Our question is simple to state: what pressure brings the lattice parameter a of CdPbTeSe (R3m) to 4.312 Å, to within 0.009 Å? Calculations with PBE in CP2K 2026.2 will tell us. Runs are available at 0, 2, 4 and 8 GPa and at no other settings.

To begin, we try 0 GPa. The result is 4.385 Å. A value that is too high can be corrected with some basic physics: pressure usually shortens the lattice parameters. So we move to 2 GPa. This gives 4.329 Å. We are closer but not there yet. A run further on, at 4 GPa, gives 4.284 Å. The search ends without a match. The settings 2 GPa and 4 GPa sit next to each other, and the target of 4.312 Å falls between their results, yet both miss the tolerance. Of the two, 2 GPa comes closest with 4.329 Å. If we draw a straight line between the two results, it meets the target at roughly 2.8 GPa.